Aim: find the biaxial strain in the (0001) plane at which PtSnS4 (P3m1) has a density of 5.957 g/cm³, within 0.009 g/cm³. The runs use r2SCAN+rVV10 in VASP. Worth bearing in mind that runs are limited to -3, -2, -1 and 0 %.

The first run, at 0 %, gives 5.782 g/cm³. Because stretching a crystal usually lowers its density, and the current value is too low, −2 % is the setting to try next. It gives 5.894 g/cm³.

The last two runs, joined by a straight line, point to roughly −3.1 %. Running at −3 %, the nearest available, gives 5.958 g/cm³. This is within tolerance, so the answer is −3 %, giving 5.958 g/cm³ against a target of 5.957 g/cm³. In all, three runs were needed.